# Finding the strain along [11-20] under uniaxial stress at which V3Ga3N8 (P-6) reaches a target uniaxial stress

At which strain along [11-20] under uniaxial stress does the uniaxial stress of V3Ga3N8 (P-6) reach −0.672 GPa, within 0.200 GPa? We answer this with PBEsol calculations in the unnamed plane-wave code. We can only run the calculation at -1.6, -0.8, +0.8 and +1.6 %. No other settings are available.

The first run, at −1.6 %, gives −1.556 GPa. The last run gives a value that is too low. The next setting follows from the fact that more stretching needs more tensile stress. It is −0.8 %, and it gives −0.810 GPa. The result lies within the tolerance of the target value. We stop.